Goal: a formation energy of -0.6539 eV/atom, within 0.1000 eV/atom, among 13 crystals of four elements. Candidates are calculated singly with PBEsol in VASP. The mean atomic mass of each candidate is already known and is listed below.

```
candidate     structure  mean atomic mass (u)
Hf2NbMoO8          C222                    56
KLiMn2O4           Pmm2                    27
Mn2CdPtSb2           Cm                   110
Y3Sc2In3O12          R3                    45
Ga6SbAs2P3         P3m1                    65
Zn2PbSeS2         I-4m2                    80
GaIn2W2C           Amm2                   113
Rb2Ag8Te3Se3       Pmm2                   103
RbMgCuF4         P4/mmm                    36
Rb4AlGa3O8        P-4m2                    44
Ba2HfTiO6          Amm2                    60
HfTaSiC             R3m                   100
ZrHfTa2Si4           Pm                    93
```

For crystals of four elements, earlier results link mean atomic mass and formation energy: where the mean atomic mass is higher, the formation energy is mostly higher. This trend guides the choice. The calculation for KLiMn2O4, the first candidate, gives -1.7051 eV/atom. The value falls short of the target. A crystal with a higher mean atomic mass is next, Hf2NbMoO8 with 56 u, and it gives -2.8887 eV/atom. The rule of thumb fails for Hf2NbMoO8, whose result moved away from the target. The mean atomic mass is therefore not the only thing that counts. With the value too low, Mn2CdPtSb2 is tried next for its higher mean atomic mass of 110 u. Result: 0.1175 eV/atom. A straight line through the last two points reaches the target at a mean atomic mass near 96 u. Closest among the rest is ZrHfTa2Si4, with 93 u, giving -0.7182 eV/atom. Its value matches the target of -0.6539 eV/atom within the tolerance, so this is the crystal we were looking for.